At which pressure does the minimum direct gap of CdTiO3 (R-3) come to 3.087 eV, within 0.006 eV? I settle this with PBEsol calculations in VASP. My calculations are restricted to the settings 0, 2, 4, 6 and 8 GPa, so I cannot evaluate any value in between.

My first calculation is at 2 GPa, with a result of 3.127 eV. With the value above the target and only one run done, I probe at 0 GPa. The result is 3.085 eV.

This is close enough to 3.087 eV, so no further run is needed. Interpolated between the runs, the value of exactly 3.087 eV lies at about 0.10 GPa.